This search looks for the share of O replaced by N that brings the maximum gap near the Fermi level of AlInO3 (R3m) to 0.925 eV within 0.060 eV. All runs use PBE+D3(BJ) in Quantum ESPRESSO 7.5. We can run the calculations at 0, 4.76, 8.33 and 16.67 %, and at no other settings.

Starting at 0 %, the calculation gives 2.164 eV. Starting from an end setting gave a result that is too high. The search therefore proceeds in the one direction left open, to 8.33 %, where the result is 1.614 eV. The linear estimate through the last two points is about 18.8 %. At 16.67 %, the nearest setting available, the result is 0.920 eV. That is close enough to 0.925 eV, and the search stops after three runs.